## Crystals that contain tungsten: locating a target density of states near the Fermi level

Given 11 crystals that contain tungsten, we look for one whose density of states near the Fermi level equals 0.44 states/eV per atom within 0.02 states/eV per atom, calculating candidates one by one with PBEsol in GPAW.

Earlier calculations give the following values of mean nearest-neighbour distance for the candidates.

```
candidate  structure  mean nearest-neighbour distance (Å)
W6Si2Ge        P-62m                               2.5792
AlWN2          P-3m1                               2.0598
WMo3            Cmmm                               2.7120
TaRh6W        P4/mmm                               2.6960
Ta2WMoP4        Pmm2                               2.4665
CoW5            Cmmm                               2.6518
VW2Si6          Fmmm                               2.5757
TaW3Si3Ge       Pmm2                               2.6075
WB2           P6/mmm                               1.9605
Ti2Al5W         Pmm2                               2.7027
ZnNiW6          Pm-3                               2.5229
```

For crystals that contain tungsten, earlier results indicate that the density of states near the Fermi level is mostly higher where the mean nearest-neighbour distance is larger. The choice of candidates follows this trend. The first candidate is WMo3. Its density of states near the Fermi level comes out as 0.60 states/eV per atom. The result exceeds the target. We therefore choose Ta2WMoP4, whose mean nearest-neighbour distance is smaller (2.4665 Å), and obtain 0.43 states/eV per atom. This crystal is the one sought, and the search ends.